### Screening of crystals of three elements for a target density

The task is to find, among 11 crystals of three elements, one whose density equals 5.45 g/cm³ within 0.30 g/cm³. Each candidate is calculated in turn with UPET 0.3.1 at the PET-OMAD-S level.

Known values of the mean atomic mass are given for all candidates in the following table.

\begin{tabular}{lr}
\hline
candidate & mean atomic mass (u) \\
\hline
GaInSb2 (Pmn2\_1) & 107.02 \\
TaW3Si8 (Cmmm) & 79.76 \\
HfWS4 (Cmmm) & 81.76 \\
Ti2SiGe3 (C2) & 56.95 \\
Pt6GeSb (I4mm) & 170.61 \\
InAlSb2 (I-42d) & 96.33 \\
Al5InSb6 (Pm) & 81.69 \\
PdPtSi (half-Heusler) & 109.86 \\
B3SbAs2 (I-4m2) & 50.67 \\
Zr5CuSn3 (P6\_3/mcm) & 97.31 \\
Si4GeSn3 (Pm) & 67.64 \\
\hline
\end{tabular}

In earlier results for crystals of three elements, the mean atomic mass and the density mostly rise together: a higher mean atomic mass is accompanied by a higher density. The choice of candidates follows this trend. The search is begun with Zr5CuSn3, for which 7.88 g/cm³ is obtained. Since the result is too high, a lower mean atomic mass is required. The candidate TaW3Si8 (79.76 u) gives 9.73 g/cm³. The result for TaW3Si8 moved away from the target, contrary to the rule of thumb, so the mean atomic mass is evidently not the only factor. The search is continued. As the value lies above the target, B3SbAs2 is selected, having a lower mean atomic mass of 50.67 u. It gives 5.63 g/cm³. The crystal looked for is thus identified, its result matching the target of 5.45 g/cm³.